Screening crystals that contain tellurium by Debye temperature

Calculations with the chgnet package, using CHGNet 0.3.0, are performed candidate by candidate in order to find which of 10 crystals that contain tellurium has a Debye temperature of 62 K, within 10 K.

The following table lists the known mean atomic mass of all candidates.

```
candidate	mean atomic mass (u)
MgZnTe2O8 (P2)	39.41
Fe3TeO6 (R3)	39.11
ZnCd3Te4 (P-43m)	114.13
PtTeS (F-43m)	118.25
CdTe (zinc blende)	120.00
Li2TiTeO6 (Pmm2)	28.53
Pb4TeSe3 (Pm-3m)	149.16
Bi2TeO2 (I4/mmm)	115.51
Sr3TeO6 (R-3)	48.65
MgTe (zinc blende)	75.95
```

Among crystals that contain tellurium, a higher mean atomic mass has generally gone together with a lower Debye temperature in earlier results. The search makes use of this.

We begin with Fe3TeO6, which gives 321 K. This is too high, so a crystal with a higher mean atomic mass is taken next: ZnCd3Te4, whose mean atomic mass is 114.13 u. It gives 77 K. On a linear estimate from the last two results, the target corresponds to a mean atomic mass of roughly 118.74 u. The closest remaining candidate is PtTeS, at 118.25 u, which yields 131 K. The calculation for PtTeS runs counter to the rule of thumb and takes the result further from the target. Clearly, the mean atomic mass is not the whole story, and the search continues. Being too high, the result points towards a higher mean atomic mass. The choice falls on Pb4TeSe3 (149.16 u), which gives 70 K. The result agrees with the target of 62 K to within the tolerance, so this crystal is the one required.